At which strain along [001] under uniaxial stress does BaZr2PbO6 (Pmm2) have a band gap of 3.378 eV? A deviation of up to 0.006 eV is accepted. The search uses PBE calculations run in VASP. The crystal structures had been relaxed with PBEsol before these calculations. Calculations can be performed at -1.6, -0.8, 0, +0.8 and +1.6 % and at no other setting.

The search starts at +1.6 %. The result is 3.470 eV. Run 1 used the outermost setting. The value was above the target. Settings past this end do not exist. The search therefore continues inward with +0.8 %. This run gives 3.434 eV. A linear estimate from the last two runs gives about −0.44 %. The closest setting available is −0.8 %. The run there gives 3.378 eV. The tolerance is met. The search concludes with three runs in total.